The question was which of 10 crystals that contain bismuth had a formation energy of -0.4183 eV/atom, within 0.0700 eV/atom. I calculated the formation energy for one candidate at a time with r2SCAN in VASP. I started from the mean nearest-neighbour distance values that earlier calculations had produced for the candidates:

```
candidate   structure  mean nearest-neighbour distance (Å)
Au3BiTe4         C2/m                                2.805
V6BiSb3           R3m                                2.669
Cs3Ag3Bi2       P-6m2                                3.287
ScPb2BiO6        Amm2                                2.128
TlBi2          P6/mmm                                3.338
Na2Bi2SO3        Imm2                                2.330
Cs2RbBiH6       Fm-3m                                2.496
Ca8Bi3SbO2       Amm2                                2.712
VBiSe4           Cmcm                                2.343
NaBiTe2          R-3m                                3.182
```

I relied on a trend seen in earlier results for crystals that contain bismuth: a larger mean nearest-neighbour distance mostly came with a higher formation energy.

The first candidate was ScPb2BiO6, and its formation energy came out as -1.7768 eV/atom. That was too low, so I took a crystal with a larger mean nearest-neighbour distance next: Au3BiTe4, with a mean nearest-neighbour distance of 2.805 Å. It gave -0.0959 eV/atom. From a linear estimate based on the last two results, the target corresponded to a mean nearest-neighbour distance of roughly 2.675 Å. The closest remaining candidate was V6BiSb3, at 2.669 Å, which gave -0.1076 eV/atom. Since the value was too high, I went for VBiSe4, with a smaller mean nearest-neighbour distance of 2.343 Å. It came out at -0.4303 eV/atom. That matched the target of -0.4183 eV/atom within the tolerance, which made this crystal the answer.